The search covers 12 sheets that contain bismuth. Target: an ionisation energy of 6.622 eV, within 0.050 eV. Each run is one r2SCAN+rVV10 calculation in VASP for one candidate. These calculations start from structures relaxed with PBE+D3(BJ).

Earlier calculations give the band gap of each candidate:

```
candidate,form,band gap (eV)
Bi2Se2S,3 layers,0.60
BiSb3Te6,single layer,1.00
Bi2Te2S,single layer,1.25
Bi3SbTe6,single layer,1.19
MnBi2Te2Se2,2 layers,1.12
BiSb3Te2Se4,2 layers,0.68
BiI3,3 layers,2.73
BiIO,3 layers,1.87
BiSbSe2I2,2 layers,1.63
Bi2Se3,single layer,1.25
BiSbBr6,3 layers,2.70
Bi4Te4SeS,single layer,1.20
```

In sheets that contain bismuth, band gap and ionisation energy mostly rise together: a larger band gap goes with a higher ionisation energy. Earlier results show this, and we use it here.

1. We calculate BiSb3Te2Se4 first. It gives 5.360 eV.
2. The result is below the target. Next: a crystal with a larger band gap, namely BiIO (1.87 eV). Result: 6.614 eV.

The result is within the tolerance of the target. We have found the crystal.